# Screening crystals of space group R3 for a target elastic constant C11

The task is to identify, among 13 crystals of space group R3, a crystal whose elastic constant C11 equals 268 GPa within 7 GPa. Calculations are performed with MACE-MPA-0 in MACE for one candidate at a time.

The following table lists the volume per atom of each candidate, as known from earlier calculations.

| candidate | volume per atom (Å³) |
|---|---|
| Y2GaInO6 | 13.197 |
| Al3GaO6 | 9.031 |
| Co3PdSi3Ge | 11.935 |
| TiNi2SnO6 | 10.978 |
| La5ScO9 | 16.173 |
| NaZr2BiO6 | 14.227 |
| Mg2TiGeS6 | 19.511 |
| MgHfZnSiO6 | 10.315 |
| ScRuBi2O6 | 13.520 |
| La2MgHfO6 | 13.411 |
| HfZn2GeO6 | 10.908 |
| GaCuSn2O6 | 11.757 |
| Nb3CoAgMo3 | 16.137 |

The choice of candidate follows a trend seen in earlier results for crystals of space group R3: where the volume per atom is larger, the elastic constant C11 is mostly lower.

We begin with Y2GaInO6, and the calculation gives 252 GPa.

The result is below the target, so we continue with GaCuSn2O6, a candidate with a smaller volume per atom (11.757 Å³), and obtain 266 GPa.

This lies within the tolerance around the target of 268 GPa, so this crystal is the one sought, found after two runs.